Calculations with HSE06@PBE in GPAW 26.7.0 were run one candidate at a time to find which of 9 crystals of space group Cc gives a band gap of 5.51 eV within 0.10 eV. The geometries used were taken from prior relaxations with LDA.

The mean atomic mass of each candidate was already known and is listed below.

| candidate | mean atomic mass (u) |
|---|---|
| SiGeN2O | 28.95 |
| In2Te3 | 122.49 |
| Ga2S3 | 47.13 |
| Zn3SeS2 | 56.54 |
| Ga2O3 | 37.49 |
| Li2SeO3 | 23.47 |
| SiO2 | 20.03 |
| Li2SiGeO5 | 21.62 |
| HfSiN2O | 50.12 |

Previous results for crystals of space group Cc had shown that a higher mean atomic mass was mostly accompanied by a smaller band gap, and the next pick was based on this. Run one was done for Li2SiGeO5 and gave 6.25 eV. Too high. The next candidate, Ga2O3, had a higher mean atomic mass (37.49 u) and gave 4.31 eV. A linear estimate from the last two results placed the target near a mean atomic mass of 27.67 u. The closest remaining candidate, SiGeN2O at 28.95 u, returned 5.50 eV. The result met the target of 5.51 eV within the tolerance, so this was the crystal being sought.